Question: which of 11 point defects in crystals that contain gallium has a change in volume per atom of −1.633 %, within 0.100 %? The change in volume per atom is calculated for one candidate at a time, with GFN1-xTB in tblite 0.8.0. Known distance to the site's neighbours values for the candidates, from earlier calculations:

```
candidate    crystal structure                      defect  mean distance to neighbours (Å)
Ga3AlAs4                    Cm  Cd-doped, cell of 32 atoms                           2.6846
Al2GaBAs4                   Pm  Ge-doped, cell of 32 atoms                           2.6079
Al4Ga4As5P3                 Pm  Si-doped, cell of 32 atoms                           2.3344
AlGaInP3                  P3m1  Zn-doped, cell of 36 atoms                           2.5833
Ga2InAs2P                 P3m1                    5.56% Si                           2.3132
Al2GaAsP2                I-4m2                      25% Pb                           2.7843
GaAlAs2                   P3m1  Be-doped, cell of 36 atoms                           2.3397
Ga2In2AsP3                 R3m                    16.7% Ge                           2.5319
Al7GaAs8                 P-4m2  Pb-doped, cell of 32 atoms                           2.8040
Ga2AsP                      Cm                     12.5% S                           2.5197
AlGa3O6                     R3  In-doped, cell of 40 atoms                           2.2099
```

Among point defects in crystals that contain gallium, a larger distance to the site's neighbours mostly goes with a larger change in volume per atom, according to earlier results. The choice follows this.

1. Run 1 is Cd-doped Ga3AlAs4. Result: 1.958 %.
2. The result is above target. Next comes Be-doped GaAlAs2, whose distance to the site's neighbours is smaller at 2.3397 Å, and it gives −1.568 %.

Close enough to −1.633 %, so this crystal is the answer. Stopped after two runs.